# Finding the biaxial strain in the (100) plane at which Ge2Bi2Te5 (Cm) reaches a given in-plane stress

The in-plane stress of Ge2Bi2Te5 (Cm) depends on the biaxial strain in the (100) plane. We seek the setting that gives 0.770 GPa, within 0.200 GPa, using calculations with PBEsol in CP2K 2026.2. Runs may be carried out at -2, -1, +1 and +2 %, and at no other settings.

A first calculation at -2 % gives a value of -2.087 GPa. Because more stretching needs more tensile stress, a result that is too low tells us on which side of the current setting to look. The next run uses -1 % and yields -0.995 GPa.

A straight line through the last two runs reaches the target at about +0.6 %. The nearest available setting is +1 %, which gives 0.907 GPa. This agrees with the target within the tolerance, and the search concludes.